Among 12 crystals of 5 elements, a crystal with an effective electron mass of 0.106 mₑ, within 0.020 mₑ, was sought. The effective electron mass was calculated for one candidate at a time with PBEsol in VASP.

Earlier calculations give the following values of the band gap for the candidates.

| candidate | structure | band gap (eV) |
|---|---|---|
| SrZr2Nb2Pb2O12 | R-3m | 2.2 |
| Cs2SnPbBr5Cl | Amm2 | 0.8 |
| MgZnSiGeN4 | P1 | 2.9 |
| Cs3RbLi2In2Br12 | R3m | 2.2 |
| K2La2Si3CO12 | Pm | 2.5 |
| NaAl2Ag3B2S8 | C2 | 2.1 |
| Zn6Cd6Te2SeS9 | P31m | 0.6 |
| HfTiSiGeO8 | Imm2 | 1.4 |
| LaScTaNbO8 | P2 | 3.5 |
| MgZnCd2TeSe3 | P1 | 1.0 |
| ZnCd2HgSe2S2 | Aem2 | 0.4 |
| Cs3KP2O6F2 | Pmn2_1 | 4.7 |

The choice of candidates relied on earlier results for crystals of 5 elements, in which the effective electron mass is mostly larger where the band gap is larger. The calculation for HfTiSiGeO8, taken first, yields 0.585 mₑ. The value lies above the target. Zn6Cd6Te2SeS9, whose band gap is smaller at 0.6 eV, was calculated next and gives 0.117 mₑ. This crystal meets the criterion, and the search stops here.